Out of 12 crystals of space group P3m1 that contain nitrogen, which one has a band gap of 2.44 eV, to within 0.09 eV? I calculated the candidates one by one with WC in FLEUR. For the structures themselves, a relaxation with LDA was done first, and these calculations start from it. Each candidate's mean atomic mass is known beforehand and shown below.

```
candidate  mean atomic mass (u)
HfTiNbN3                  60.21
AlGa5N6                   38.30
CrMoN2                    43.99
YScAlN3                   33.81
ScGa5N6                   39.80
YGa5N6                    43.46
TaNbN2                    75.47
Ga3AlN4                   36.52
HfTiWN3                   75.37
ScAlInN3                  38.13
HfTiTaN3                  74.89
Ga5InN6                   45.62
```

For crystals of space group P3m1 that contain nitrogen, earlier results show that those with a higher mean atomic mass mostly have a smaller band gap. That helps decide which candidate to try next.

The first candidate is AlGa5N6, with a band gap of 2.31 eV.

This is too low. Going to a lower mean atomic mass leads to Ga3AlN4, at 36.52 u, which gives 2.44 eV.

With this result the crystal counts as a match for 2.44 eV, and no further candidates need to be checked.